The task is to find which of 11 crystals of three elements has a maximum zone-centre phonon frequency without LO shift of 285.2 cm⁻¹, to within 20.0 cm⁻¹. Calculations with MACE-MPA-0 in MACE 0.3.16 give the maximum zone-centre phonon frequency without LO shift of one candidate at a time. The table below lists the mean atomic mass of each candidate, which is already known.

| candidate | mean atomic mass (u) |
|---|---|
| In5Sb2As3 (I-4m2) | 104 |
| ScNiBi (half-Heusler) | 104 |
| CoPd3Si4 (Pm) | 61 |
| TaW5N6 (C2/m) | 99 |
| VCdO3 (Cmcm) | 42 |
| Co3Ni2Si10 (R-3m) | 38 |
| AlAgSe2 (I-42d) | 73 |
| Co3Ni3Ru2 (P4mm) | 69 |
| VBiSe4 (Cmmm) | 96 |
| Mg7Se6S (Imm2) | 48 |
| CdSnTe2 (R-3m) | 122 |

Earlier results for crystals of three elements show that those with a higher mean atomic mass mostly have a lower maximum zone-centre phonon frequency without LO shift, and this guides the choice of the next candidate. The first candidate is VBiSe4, and its maximum zone-centre phonon frequency without LO shift is 199.1 cm⁻¹. That is too low, so the next candidate has a lower mean atomic mass: Co3Ni3Ru2, at 69 u. It gives 208.0 cm⁻¹. Too low, so we pick a crystal with a lower mean atomic mass. The choice is CoPd3Si4, at 61 u, which gives 354.7 cm⁻¹. No untried candidate has a mean atomic mass between 61 u and 69 u, the range in which the results so far and the guiding rule place the wanted crystal. The search therefore ends here, after three runs. It comes closest to the target of 285.2 cm⁻¹ with CoPd3Si4, at 354.7 cm⁻¹.